Among 10 crystals that contain lanthanum, I looked for one with a density of states near the Fermi level of 0.192 states/eV per atom, give or take 0.020 states/eV per atom. Each candidate was calculated separately with optB88-vdW in SIESTA 5.4.2. The crystal structures were relaxed beforehand with a different method, PBE. The table lists the mean atomic mass of each candidate, which was known beforehand:

| candidate | mean atomic mass (u) |
|---|---|
| La2AlBiO6 (P4/mmm) | 61 |
| La2MoSbTe2 (P-4m2) | 125 |
| La2Al3Fe (R-3m) | 69 |
| La2MoSbS2 (P-4m2) | 93 |
| LaTiAl2O6 (P4/mmm) | 34 |
| LaAlPb (I4_1md) | 124 |
| La2MoSbSe2 (P-4m2) | 109 |
| La2TiFeO6 (P4/mmm) | 48 |
| La2FeCoO6 (P4/mmm) | 49 |
| LaRhGe3 (I4mm) | 92 |

For crystals that contain lanthanum, earlier results suggest that those with a higher mean atomic mass mostly have a higher density of states near the Fermi level too. That helps narrow down which candidate to try.

First up: La2MoSbSe2, with a density of states near the Fermi level of 0.806 states/eV per atom. Too high. Moving to a lower mean atomic mass, the next candidate is LaTiAl2O6 (34 u), which gives 0.194 states/eV per atom. This crystal fits 0.192 states/eV per atom, which means the search is over after two runs.